My aim was a crystal with a band gap of 1.520 eV, within 0.060 eV, chosen from 9 crystals that contain cadmium. I calculated each candidate's band gap in turn with LDA in GPAW. All structures were first relaxed with PBEsol, and the calculations start from those. Here is the mean atomic mass of each candidate, known in advance:

```
candidate        mean atomic mass (u)
ZnCdGeSnO6 (R3)                 46.51
Cd3TeSeS (P3m1)                 95.98
Cd2PbS3 (I-4m2)                 88.03
BaCd2S3 (Cmmm)                  76.39
Mg3Zn2CdO6 (Cm)                 34.34
NaCdO2 (P4/mmm)                 41.85
Cd4HgSe4S (R3m)                 99.82
MnCdS2 (Cm)                     57.87
SrCdAs2O7 (P-1)                 41.99
```

For crystals that contain cadmium, earlier results show a clear tendency: a higher mean atomic mass mostly comes with a smaller band gap. I let this guide the choice.

I started with Cd2PbS3, which gives 1.089 eV. The value is too low, so the next candidate has a lower mean atomic mass: BaCd2S3, at 76.39 u, giving 0.000 eV. That step with BaCd2S3 took me further from the target, which shows that the mean atomic mass is not everything. The search goes on. Falling short of the target, I turned to a crystal with a lower mean atomic mass, Mg3Zn2CdO6 at 34.34 u. It gives 1.512 eV. That value is what I was looking for, so the search ends with this crystal.